Among 14 crystals that contain germanium, a crystal is sought whose minimum direct gap equals 1.216 eV, within 0.100 eV. Each candidate is calculated in turn with LDA in PySCF. For the relaxation of the structures, which was done first, PBEsol was used. Listed below is the mean atomic mass of each candidate, known before the search.

| candidate | structure | mean atomic mass (u) |
|---|---|---|
| Si14GePb | P-42m | 42 |
| Si3Ge4Sn | P-43m | 62 |
| SiGe | wurtzite | 50 |
| TiNiGe | half-Heusler | 60 |
| GeO2 | rutile | 35 |
| CsGeI3 | cubic perovskite | 117 |
| Ge2SnTe2Se | Cm | 100 |
| Si3Ge5 | P3m1 | 56 |
| Li2GeO3 | Cmc2_1 | 22 |
| GeO2 | P3_121 | 35 |
| ZrGeO4 | Cmmm | 38 |
| SiGe3 | P-4m2 | 61 |
| SiGe3C4 | P-43m | 37 |
| Ge2SeS | Cm | 64 |

Guided by earlier results for crystals that contain germanium, in which a higher mean atomic mass mostly came with a smaller minimum direct gap, the search picks its candidates accordingly.

The first candidate is SiGe3C4, with a calculated minimum direct gap of 1.881 eV. The value is above the target. Moving to a higher mean atomic mass, the search turns to SiGe (50 u), which gives 0.460 eV. Joining the last two results by a straight line gives a mean atomic mass of roughly 43 u for the target. With a mean atomic mass of 42 u, Si14GePb is the closest of those left, and its result is 0.158 eV. For Si14GePb, the result departs from the target instead of approaching it, so the mean atomic mass alone does not decide the outcome. The search goes on. Because the last result is too low, ZrGeO4 is chosen next for its lower mean atomic mass, 38 u. It yields 1.164 eV. ZrGeO4 meets the target with 1.164 eV, after four runs.